Using PBEsol in VASP, we calculate the volume per atom of AlInO3 (R3c) at several values of the strain along [1-100] under uniaxial stress until it reaches 10.244 Å³, within 0.005 Å³. Here the available settings are -0.75, 0, +0.75 and +1.5 %, and results exist for no others.

At 0 %, the first run gives a value of 10.213 Å³. The result up to now is too low. It is known that stretching a crystal usually gives it more volume, so the setting should be changed in that sense, and we therefore try +1.5 %, obtaining 10.275 Å³.

A linear estimate based on the last two runs gives about +0.75 %. The nearest possible setting, +0.75 %, yields 10.244 Å³. Since this lies within the tolerance of the target value, we stop here, having made three runs in total.